Among 10 films with (10-10) faces that contain molybdenum, a crystal with a density of states near the Fermi level within 0.010 states/eV per atom of 0.663 states/eV per atom is sought. Each candidate is calculated in turn with LDA, using VASP. The following table gives each candidate with its mean nearest-neighbour distance, taken from earlier calculations.

<table>
<tr><th>candidate</th><th>crystal structure</th><th>film</th><th>mean nearest-neighbour distance (Å)</th></tr>
<tr><td>TiMoN2(10-10)</td><td>P-3m1</td><td>9.8 Å</td><td>2.07</td></tr>
<tr><td>MoP(10-10)</td><td>–</td><td>8 Å, P at the surface</td><td>2.36</td></tr>
<tr><td>W3Mo3Ge4P2(10-10)</td><td>–</td><td>8 Å, P at the surface</td><td>2.47</td></tr>
<tr><td>WMoGe2(10-10)</td><td>–</td><td>8 Å, Ge at the surface</td><td>2.49</td></tr>
<tr><td>W2Mo(10-10)</td><td>P-3m1</td><td>11.5 Å</td><td>2.61</td></tr>
<tr><td>W3Mo3Si2Ge4(10-10)</td><td>–</td><td>8 Å, Si at the surface</td><td>2.48</td></tr>
<tr><td>Ru3Mo(10-10)</td><td>–</td><td>9 Å, Mo at the surface</td><td>2.61</td></tr>
<tr><td>Mo3P2C(10-10)</td><td>–</td><td>8 Å, C at the surface</td><td>2.27</td></tr>
<tr><td>Mo3AsP2(10-10)</td><td>–</td><td>8 Å, As at the surface</td><td>2.38</td></tr>
<tr><td>ZrMo2N3(10-10)</td><td>P6_322</td><td>8.7 Å</td><td>2.10</td></tr>
</table>

Earlier results for films with (10-10) faces that contain molybdenum show that those with a larger mean nearest-neighbour distance mostly have a higher density of states near the Fermi level. This trend guides the choice of candidates.

We start with ZrMo2N3(10-10), which gives 0.474 states/eV per atom. Below the target, the search moves to a larger mean nearest-neighbour distance and takes Mo3P2C(10-10) (2.27 Å). This gives 0.632 states/eV per atom. Joining the last two results by a straight line gives about 2.30 Å as the mean nearest-neighbour distance for the target. MoP(10-10), with 2.36 Å, is nearest among those left and gives 0.662 states/eV per atom. With a result inside the tolerance, this is the crystal sought, found after three runs.